We searched 8 crystals that contain nickel for a density of states near the Fermi level of 0.389 states/eV per atom (within 0.020 states/eV per atom). The density of states near the Fermi level of each candidate was computed in turn with rSCAN in Quantum ESPRESSO. All structures were taken from an earlier relaxation with r2SCAN. The mean atomic mass of each candidate is already available, as the following table shows.

| candidate | structure | mean atomic mass (u) |
|---|---|---|
| AlNi | CsCl type | 43 |
| NiSi2 | fluorite | 38 |
| NbAlNiRu | P4mm | 70 |
| Ni2RuSi6 | P-3m1 | 43 |
| TaAlNiRu | P4mm | 92 |
| TiAlNiRu | P4mm | 59 |
| NiMo | P4/mmm | 77 |
| NiS | NiAs type | 45 |

For crystals that contain nickel, earlier results indicate that the density of states near the Fermi level is mostly higher where the mean atomic mass is higher. We rely on this when choosing candidates.

The search starts with NiMo, which gives 0.982 states/eV per atom. Being above the target, this calls for a candidate with a lower mean atomic mass. NiSi2, at 38 u, gives 0.270 states/eV per atom. Following a straight line through the previous two results, the target lies at a mean atomic mass of about 45 u. We therefore take NiS, whose mean atomic mass of 45 u is closest among the rest, and obtain 0.629 states/eV per atom. To bring the result down, we pick a crystal with a lower mean atomic mass, namely AlNi (43 u), and obtain 0.379 states/eV per atom. This is close enough to 0.389 states/eV per atom to satisfy the tolerance, and we take this crystal as the result.